The task is to find, among 9 crystals that contain germanium, one whose band gap is 0.891 eV to within 0.040 eV. Each candidate is calculated in turn with PBE+D3 in CP2K 2026.2. Keep in mind that the structures were not relaxed with the same method: the relaxation was done with PBE+D3(BJ).

To guide the search we use the mean atomic mass, already known for each candidate and listed below.

\begin{tabular}{lrr}
\hline
candidate & structure & mean atomic mass (u) \\
\hline
Si4GeC7 & P-6 & 22 \\
GeC7 & P-6m2 & 20 \\
GeSn2Se6 & C2/m & 87 \\
Hg2GeO4 & Fddd & 77 \\
GePbAs2 & R3m & 107 \\
Ga4GeTe7 & P-3m1 & 104 \\
LiGeH3O3 & Pna2\_1 & 16 \\
SiGe5P6 & Cm & 48 \\
GeP & C2/m & 52 \\
\hline
\end{tabular}

We can use what is known about crystals that contain germanium. In earlier results, those with a higher mean atomic mass mostly had a smaller band gap, and we choose the next candidate accordingly.

1. For LiGeH3O3, our first candidate, the calculation gives 3.528 eV.
2. That is too high, so we turn to a crystal with a higher mean atomic mass: Ga4GeTe7, with 104 u. It gives 0.000 eV.
3. The result is below the target, so the next candidate should have a lower mean atomic mass. We take Hg2GeO4, whose mean atomic mass is 77 u, and get 0.896 eV.

That is within the tolerance, so this crystal is the one we wanted.